This section searches 9 crystals of space group P4/mmm for one whose volume per atom is 9.57 Å³, within 0.70 Å³. Each candidate is calculated separately with r2SCAN in the unnamed plane-wave code. The candidates and their known mean atomic mass are listed below.

| candidate | mean atomic mass (u) |
|---|---|
| Sn2TeSe | 111.0 |
| TiAl | 37.4 |
| GaN | 41.9 |
| Ca2TeSe | 71.7 |
| La2In8Rh | 118.1 |
| LuScN2 | 62.0 |
| LuYN2 | 73.0 |
| KScS2 | 37.0 |
| Ba2SeS | 96.4 |

Earlier results for crystals of space group P4/mmm show that a higher mean atomic mass mostly goes with a larger volume per atom. This tendency guided the choice of candidates. The first candidate is La2In8Rh, with a calculated volume per atom of 25.24 Å³. The value exceeds the target. The next candidate therefore has a lower mean atomic mass: LuScN2, at 62.0 u, which gives 12.37 Å³. The straight line through the two latest results indicates a mean atomic mass of about 49.8 u. Among those left, GaN, at 41.9 u, is nearest. It yields 9.83 Å³. This crystal is therefore the one sought.